### Targeting a prescribed change in volume per atom of NbAlO4 (P-4m2) via the pressure

For NbAlO4 (P-4m2), the pressure required for a change in volume per atom of -2.041 % within 0.100 % is located by successive optB88-vdW runs in VASP. Calculations are available only at the following settings: 2, 4, 6 and 8 GPa.

An initial run at 2 GPa gives -1.081 %. An extreme setting was tried first. Its result was too high, which leaves only the settings on one side of it. Of these, 4 GPa is run next and gives -2.092 %. This agrees with the target within the tolerance. The search ends after two runs. An interpolated value of about 3.90 GPa corresponds to exactly -2.041 %.